# Finding a given effective hole mass among crystals that contain tellurium

Which of 9 crystals that contain tellurium comes to an effective hole mass of 0.418 mₑ, give or take 0.005 mₑ? To find out, rev-vdW-DF2 calculations in VASP 6.6.1 are run for one candidate at a time. Structural relaxation was done separately, with PBEsol, prior to the calculations reported here.

Earlier calculations give the band gap of each candidate, as listed in the table below.

| candidate | band gap (eV) |
|---|---|
| Ge3TeSeS (Cm) | 0.3 |
| MgGa2Te4 (I-4) | 1.3 |
| Mg2ZnCdTe4 (Pm) | 1.5 |
| MgZn2CdTe4 (Pm) | 1.0 |
| MgGa2TeSe3 (P1) | 1.6 |
| MgGa2Te3Se (P1) | 1.5 |
| ZnPbTe2 (R3m) | 0.4 |
| Mg3CdTe4 (Pm) | 1.8 |
| MgGa2Te2Se2 (C2) | 1.4 |

Earlier results for crystals that contain tellurium show that those with a larger band gap mostly have a larger effective hole mass, and this guides the choice of candidates.

Starting with ZnPbTe2, the calculation gives 0.384 mₑ.

That is too low, so a crystal with a larger band gap is chosen next: MgZn2CdTe4, whose band gap is 1.0 eV. It gives 0.265 mₑ.

The result for MgZn2CdTe4 moved away from the target, against the rule of thumb, so the band gap is clearly not all that counts. The search continues nonetheless. To bring the result up, a crystal with a larger band gap is needed, and Mg3CdTe4, with a band gap of 1.8 eV, gives 0.415 mₑ.

The result lies within the allowed deviation from the target, and this crystal ends the search.